This section looks for the biaxial strain in the (001) plane that brings the volume per atom of BN (zinc blende) to 5.856 Å³ within 0.020 Å³. Each run is a PBEsol calculation in Quantum ESPRESSO. The available settings are -4.5, -3, -1.5 and 0 %. Nothing in between can be computed.

Starting at -1.5 %, we obtain 5.732 Å³.

We know that stretching a crystal usually gives it more volume. With the current value too low, that points towards 0 %, and the run there gives 5.868 Å³. This is within the tolerance of the target, so the search stops here.